Among 10 crystals that contain aluminium, I searched for one with a minimum direct gap within 0.100 eV of 1.994 eV, calculating the candidates one at a time with SCAN in GPAW 26.7.0.

For each candidate, the volume per atom is already known from earlier calculations. I collect these values in the following table.

| candidate | structure | volume per atom (Å³) |
|---|---|---|
| GaAlN2 | P3m1 | 11.1 |
| GaAlAs2 | P-4m2 | 22.8 |
| ScAlN2 | P-4m2 | 12.3 |
| TiAlIrRu | F-43m | 13.7 |
| Al2Ga2SbAs3 | P-4m2 | 24.3 |
| Al2SbAs | P3m1 | 25.9 |
| LiAlO2 | P3m1 | 10.0 |
| AlP | wurtzite | 20.5 |
| AlAs | wurtzite | 22.9 |
| AlGaSbAs | R3m | 25.6 |

I relied on a trend seen in earlier results for crystals that contain aluminium: where the volume per atom is larger, the minimum direct gap mostly falls. A first run for ScAlN2 gives 3.351 eV. The result lies above the target, so the next candidate was AlP, with a larger volume per atom of 20.5 Å³. Its result is 2.923 eV. That is too high, so I turned next to a crystal with a larger volume per atom: Al2SbAs, whose volume per atom is 25.9 Å³. It gives 0.737 eV. A straight line through the last two results puts the target at a volume per atom of about 22.8 Å³. Of the remaining candidates, GaAlAs2 comes nearest, at 22.8 Å³. It gives 1.426 eV. Outcome of the search: no crystal found. Judging from the results and the rule I followed, the volume per atom of the wanted crystal should lie between 20.5 Å³ and 22.8 Å³, yet no remaining candidate has a value there. Closest result: GaAlAs2, 1.426 eV.